### Screening crystals that contain gold for a target density

Candidates: 10 crystals that contain gold. Target density 9.976 g/cm³ ± 0.400 g/cm³. One calculation per candidate, PBE, SIESTA.

Listed below: candidates and mean atomic mass (known beforehand).

```
candidate   structure  mean atomic mass (u)
Mg5Zn5AgAu         Pm                 62.77
Sr2AuC           Cmcm                 96.06
AgAu          WC type                152.42
Au2PdPt          P2/m                173.86
Zn2AuIrGe2        R3m                110.87
K2AuSbCl6       Fm-3m                 60.96
K2AuF4           C2/m                 50.17
CuAu2Sn3         C2/m                135.60
AlAuMo2O8          P2                 45.32
InNiAu2          Pmmm                141.86
```

Earlier results for crystals that contain gold show that a higher mean atomic mass mostly goes with a higher density. This guides the choice of candidates here. First candidate: AgAu. Density: 14.014 g/cm³. Too high, so the search moves to a lower mean atomic mass. Zn2AuIrGe2, with 110.87 u, gives 9.870 g/cm³. Accepted as the crystal looked for. Total: two runs.